In this example, the strain along a shortest lattice vector under uniaxial stress is sought at which the minimum direct gap of Sb2Te2Se (single layer) reaches 0.86 eV, within 0.01 eV. The question is answered by calculations with PBE in GPAW. The choice of settings is limited, since a run can be set up only at 0, +1, +2 and +3 %.

The first run is made at 0 %, and a value of 0.92 eV is obtained. The search was started at an extreme setting, and the result came out too high. Only one direction is left open. With +1 %, the next run yields 0.90 eV.

The next setting is found with a straight line through the last two runs, which meets the target at about +3.0 %. At +3 %, the nearest setting available, a value of 0.82 eV is obtained. By a linear estimate through the last two points, about +2.0 % would be needed. The run is therefore made at +2 %, the nearest available setting, and gives 0.86 eV. The difference from the target, 0.86 eV, is now within the tolerance, so the search can be ended.